The question was which of 9 crystals that contain tantalum would reach a formation energy of -1.322 eV/atom, to within 0.040 eV/atom. To answer it, the formation energy was calculated for one candidate after another with PBEsol, using the unnamed code. From earlier calculations, the volume per atom of every candidate was already known. These values are listed below.

| candidate | structure | volume per atom (Å³) |
|---|---|---|
| TaAlN | P4/nmm | 12.993 |
| Ta3W2N5 | P-6m2 | 10.401 |
| Ta2CuRu | P4mm | 15.086 |
| TaVS5 | P-1 | 18.283 |
| Ta3Nb2N5 | Amm2 | 10.643 |
| ScTaMnCo | P4mm | 14.261 |
| Ta2NbVN4 | Pmm2 | 10.129 |
| TaAlCu | Imma | 14.152 |
| Ta2MoO8 | Cmm2 | 13.771 |

For crystals that contain tantalum, earlier results had shown that a larger volume per atom mostly went with a higher formation energy. The next candidate was chosen with this in mind.

The first calculation was for TaAlN, and the result was -0.684 eV/atom. Because the result was too high, the search turned to a smaller volume per atom. Ta3Nb2N5, with a volume per atom of 10.643 Å³, gave -1.335 eV/atom. This matched the target of -1.322 eV/atom, and the search was stopped.